Calculations with LDA in CP2K were run to find the strain along [1-100] under uniaxial stress that brings the uniaxial stress of Mo4Te7Se (P3m1) to 0.9 GPa, within 0.1 GPa. At present, runs can be set up at -1, -0.5, +0.5 and +1 % only.

A first run at +1 % results in 1.3 GPa. It is known that more stretching needs more tensile stress. As the current value is too high, the next setting is +0.5 %, and it gives 0.7 GPa. Although 0.9 GPa lies between the results for +0.5 % and +1 %, two neighbouring settings, neither is within the tolerance, and the search stops without a match. The nearer is +0.5 %, giving 0.7 GPa. Linear interpolation between them reaches the target at about +0.67 %.